Which of these 11 crystals that contain tin has a shear modulus of 22 GPa, within 2 GPa? Each candidate is calculated in turn, with PBE+D3 in CP2K. Below is the formation energy for each candidate, taken from earlier calculations.

| candidate | structure | formation energy (eV/atom) |
|---|---|---|
| GeSn3C2 | Imm2 | 0.7856 |
| Ge9Sn | Imm2 | 0.0221 |
| SnS2 | CdI2 type | −0.4270 |
| Sn2TeSeS2 | P3m1 | −0.2764 |
| SnPbBr6 | R3 | −0.9582 |
| ZnSnBr6 | R3 | −0.9260 |
| SnS2 | Fd-3m | −0.4196 |
| SnPbCl6 | R3 | −1.1039 |
| SiSnC2 | R3m | 0.6826 |
| Sn4SeS7 | P3m1 | −0.4211 |
| SnS2 | I-42d | −0.3468 |

In crystals that contain tin, the shear modulus is mostly higher where the formation energy is higher. Earlier results show this, and we use it to choose.

The first candidate is SnS2 (Fd-3m). Its shear modulus comes out at 27 GPa.

Since the result is too high, the next candidate has a lower formation energy. This is SnS2 (CdI2 type), with −0.4270 eV/atom. Its result: 22 GPa.

That is close enough to 22 GPa. This crystal is the answer.